# Finding a crystal with a set band gap among crystals with the zinc-blende structure

We are looking among 10 crystals with the zinc-blende structure for one with a band gap of 1.436 eV, to within 0.070 eV. Each candidate is calculated separately with WC in PySCF. We did not relax the structures again here. They come from an earlier relaxation with PBEsol. We have the mean atomic mass for all candidates in hand. Here it is.

| candidate | mean atomic mass (u) |
|---|---|
| GaP | 50.3 |
| SnC | 65.4 |
| AlSb | 74.4 |
| GaN | 41.9 |
| AlN | 20.5 |
| SiGe | 50.4 |
| AlP | 29.0 |
| InAs | 94.9 |
| GdN | 85.6 |
| InN | 64.4 |

Earlier results for crystals with the zinc-blende structure show that those with a higher mean atomic mass mostly have a smaller band gap. We use this to guide the choice among the candidates.

First up is SiGe, with a result of 0.420 eV.

The result is below the target. We move to a lower mean atomic mass and pick AlN (20.5 u), which gives 3.189 eV.

The linear estimate says a mean atomic mass of about 39.4 u. We pick GaN, whose mean atomic mass of 41.9 u is the closest available, and obtain 1.639 eV.

A linear estimate from the last two results points to a mean atomic mass of about 44.7 u. The closest remaining candidate is GaP, at 50.3 u. It gives 1.452 eV.

That is close enough to 1.436 eV, and this crystal is the one we were after.